For SiC (zinc blende), find the strain along [111] under uniaxial stress at which the density comes to 3.259 g/cm³ within 0.008 g/cm³. Each run is a calculation with Tersoff in LAMMPS. At settings other than -3, -1.5, 0, +1.5 and +3 %, no runs are possible.

The first run, at +3 %, gives 3.219 g/cm³. Here the value is too low. It is known that stretching a crystal usually lowers its density, so 0 % is chosen next. The run gives 3.301 g/cm³. By a linear estimate from the last two runs, the target lies near +1.5 %. The closest setting available, +1.5 %, gives 3.260 g/cm³. This is within the tolerance, so the search ends here.